# Selection of a crystal from films with (111) faces that contain chlorine by its band gap

For 11 films with (111) faces that contain chlorine, the aim is to find one with a band gap of 2.634 eV (tolerance 0.100 eV). The band gap was obtained one candidate at a time, using PBEsol in GPAW.

Values of mean nearest-neighbour distance known from earlier calculations are listed below for each candidate:

```json
[
  {"candidate": "Rb2WCl6(111)", "crystal structure": "Fm-3m", "film": "22.7 Å", "mean nearest-neighbour distance (Å)": 2.602},
  {"candidate": "Cs2TeCl6(111)", "crystal structure": "Fm-3m", "film": "12.0 Å", "mean nearest-neighbour distance (Å)": 2.776},
  {"candidate": "Rb2SnCl6(111)", "crystal structure": "Fm-3m", "film": "17.5 Å", "mean nearest-neighbour distance (Å)": 2.677},
  {"candidate": "CaICl(111)", "crystal structure": "–", "film": "8 Å, I at the surface", "mean nearest-neighbour distance (Å)": 2.969},
  {"candidate": "CaBrCl(111)", "crystal structure": "–", "film": "8 Å, Br at the surface", "mean nearest-neighbour distance (Å)": 2.903},
  {"candidate": "SrCl2(111)", "crystal structure": "fluorite", "film": "4.0 Å", "mean nearest-neighbour distance (Å)": 3.020},
  {"candidate": "Sr3Cl2F4(111)", "crystal structure": "–", "film": "10 Å, Cl at the surface", "mean nearest-neighbour distance (Å)": 2.569},
  {"candidate": "Rb2PdCl6(111)", "crystal structure": "Fm-3m", "film": "5.7 Å", "mean nearest-neighbour distance (Å)": 2.546},
  {"candidate": "CaCl2(111)", "crystal structure": "–", "film": "8 Å, Cl at the surface", "mean nearest-neighbour distance (Å)": 2.862},
  {"candidate": "Rb2TiCl6(111)", "crystal structure": "Fm-3m", "film": "5.7 Å", "mean nearest-neighbour distance (Å)": 2.564},
  {"candidate": "Cs2HfCl6(111)", "crystal structure": "Fm-3m", "film": "11.9 Å", "mean nearest-neighbour distance (Å)": 2.699}
]
```

Among films with (111) faces that contain chlorine, mean nearest-neighbour distance and band gap mostly rise together according to earlier results. This trend was used to pick the next candidate.

The search begins with Cs2HfCl6(111). Its band gap comes out as 4.183 eV.

The value is too high. A candidate with a smaller mean nearest-neighbour distance, Rb2PdCl6(111) at 2.546 Å, was calculated next and yields 1.556 eV.

A linear estimate from the last two results places the target near a mean nearest-neighbour distance of 2.609 Å. The closest remaining candidate is Rb2WCl6(111), at 2.602 Å, which gives 0.000 eV.

Against expectation from mean nearest-neighbour distance, the result for Rb2WCl6(111) is further off. Thus mean nearest-neighbour distance is not all that counts, and the search proceeds. To bring the result up, Rb2SnCl6(111) was tried, having a larger mean nearest-neighbour distance of 2.677 Å. It gives 2.578 eV.

This crystal is thus the one that was sought, found after four runs.